**Tuning the band gap of Mg2Cd2I5Cl3 (single layer) by adjusting the biaxial strain in its plane**

The aim here is to find the biaxial strain in its plane at which Mg2Cd2I5Cl3 (single layer) has a band gap of 3.271 eV, give or take 0.010 eV, using calculations with HSE06 in VASP 6.6.1. The crystal structures had already been relaxed with PBEsol before these calculations were made. The choice is limited, as the calculations can be carried out only at 0, +1, +2 and +4 %.

The first run, at +4 %, gives 3.417 eV. The search began at an extreme setting, and the result came out too high. That leaves settings on one side only. Trying +1 % next gives 3.275 eV. Close enough to the target of 3.271 eV, that result ends the search.